**Adjusting the biaxial strain in the (001) plane to set the volume per atom of Ba2ScNbO6 (P4/mmm)**

The question here is at which biaxial strain in the (001) plane the volume per atom of Ba2ScNbO6 (P4/mmm) reaches 13.25 Å³, within 0.03 Å³. We answer it with PBEsol calculations in VASP. For this question the available settings are -3, -2, -1 and 0 %. Intermediate values cannot be run.

We start at -2 % and obtain 13.42 Å³.

The result so far is too high, and stretching a crystal usually gives it more volume. On that basis the search continues with -3 %, which returns 13.24 Å³.

Since this is within the tolerance, we stop here.